# The density of GaInP2 (P3m1) as a function of the biaxial strain in the (0001) plane

The question is at which biaxial strain in the (0001) plane the density of GaInP2 (P3m1) reaches 4.61 g/cm³, within 0.02 g/cm³. Calculations with PBEsol in VASP provide the answer. Calculations are available only at -3, -1.5, 0, +1.5 and +3 %, so the search is confined to these settings.

Starting at 0 %, the calculation gives 4.51 g/cm³. Because stretching a crystal usually lowers its density, a result that is too low points to the side of the range where -3 % lies, and the run at that setting gave 4.72 g/cm³. A linear estimate based on the two most recent runs places the target near -1.4 %, so the next calculation is made at -1.5 %, the closest available setting. It yields 4.62 g/cm³. That result falls within the tolerance, which brought the search to an end.